Finding the pressure that gives Ti3C2 (P6_3/mmc) a chosen volume per atom

At what pressure does Ti3C2 (P6_3/mmc) reach a volume per atom of 11.923 Å³, to within 0.030 Å³? Calculations with PET-OMat-S in UPET 0.3.1 answer this. We can run calculations at 0, 2, 4, 6 and 8 GPa and at no other settings.

Starting at 2 GPa, the result is 12.192 Å³. The current value is too high. It is known that pressure lowers the volume per atom, so 4 GPa is the sensible next step. The run at 4 GPa gives 12.043 Å³. A straight line through the last two runs reaches the target at about 5.6 GPa. The nearest available setting is 6 GPa, which gives 11.904 Å³. That is close enough to the target of 11.923 Å³, and the search stops after three runs.